Which biaxial strain in the (100) plane gives In2CuSn2 (C2/c) an in-plane stress of 0.77 GPa, within 0.10 GPa? To find out, we ran PBEsol calculations in SIESTA 5.4.2 at several settings. We were able to run the calculations at -1, -0.5, +0.5 and +1 %, and at no other settings.

The first run, at −0.5 %, gives −0.56 GPa. Because more stretching needs more tensile stress, a result that is too low tells us which side of the range to try next. We therefore choose +1 % and obtain 0.84 GPa.

Since this matches the target of 0.77 GPa within the tolerance, no further runs are needed. Between the runs, the interpolated setting for exactly 0.77 GPa is about +0.925 %.